Elastic constant C33 as a selection criterion for crystals of space group R3m that contain phosphorus

Among 12 crystals of space group R3m that contain phosphorus, the one with an elastic constant C33 of 186 GPa, within 10 GPa, is sought. The elastic constant C33 is calculated with LDA in CP2K for one candidate at a time. The volume per atom of each candidate, known from earlier calculations, is listed below.

```
candidate,volume per atom (Å³)
In2PBr,30.5
AlBP2,15.5
Al2PN,14.6
B2PN,8.5
Ga2PBr,24.8
Al2AsP,21.1
BiPTe2S,26.0
InBP2,17.6
InBAsP,18.8
GaBP2,15.4
Al4As3P,21.7
Ga7AsP6,20.1
```

Earlier results for crystals of space group R3m that contain phosphorus show that those with a larger volume per atom mostly have a lower elastic constant C33. This is used to guide the choice of candidates. The first candidate is InBAsP, for which an elastic constant C33 of 227 GPa is obtained. The last result exceeds the target. A candidate with a larger volume per atom is therefore calculated: Ga7AsP6 (20.1 Å³), which yields 180 GPa. The search ends here, since this crystal reaches the target of 186 GPa within the tolerance after two runs.